The task is to find the biaxial strain in the (001) plane that brings the volume per atom of AlAs (zinc blende) to 22.53 Å³, within 0.04 Å³. Each run uses r2SCAN in VASP. Runs are possible at -1.5, -0.75, 0, +0.75 and +1.5 % only.

At -0.75 %, the first calculation gives 22.68 Å³. So far the result is too high, and stretching a crystal usually gives it more volume. The next run therefore uses -1.5 % and yields 22.50 Å³.

The value falls within the tolerance of the target, which ends the search. The runs, interpolated, reach exactly 22.53 Å³ at about -1.375 %.